**Thickness of a film with (110) faces needed for a chosen work function in CuAu (P4/mmm)**

At what thickness of a film with (110) faces does the work function of CuAu (P4/mmm) reach 4.32 eV, within 0.01 eV? Calculations with RPBE in GPAW were used to find out. The crystal structures were relaxed beforehand with PBEsol, a different method from the one used for the values here. Bear in mind that we can only look at 6, 8, 10 and 12.1 Å, since those are the settings for which runs can be done here.

A first calculation at 6 Å yields 4.37 eV.

The first run sat at one end of the available settings and its value came out too high. That leaves only the settings on one side, so the next run uses 8 Å, which gives 4.32 eV. That is close enough to the target of 4.32 eV, and the search ends.